Goal: among 11 crystals that contain oxygen, find one whose band gap is 4.681 eV within 0.100 eV. Calculations use r2SCAN in the unnamed plane-wave code, one crystal at a time. For each candidate, the formation energy is known from earlier calculations:

```
candidate           formation energy (eV/atom)
SrW2O6 (C2/m)                           -2.561
HfTiSn2O6 (I4mm)                        -2.539
Sc2SiSnO7 (Cm)                          -3.016
LuYO3 (C2/m)                            -3.808
TaAlO4 (Pc)                             -3.168
TiVW2O8 (Cm)                            -2.449
ScInO3 (R32)                            -2.813
CaZr2PbO6 (P4/mmm)                      -3.032
In2MoO6 (P4_2/mnm)                      -1.893
HfWO5 (Pmn2_1)                          -2.812
Ba2TiSnO6 (Pmm2)                        -2.936
```

In crystals that contain oxygen, a smaller band gap mostly goes with a higher formation energy, according to earlier results. This guides the search. We start with SrW2O6, which gives 1.651 eV. That falls short. A lower formation energy should help, so we take LuYO3 with -3.808 eV/atom. It yields 4.730 eV. This crystal fits, and the search is done after two runs.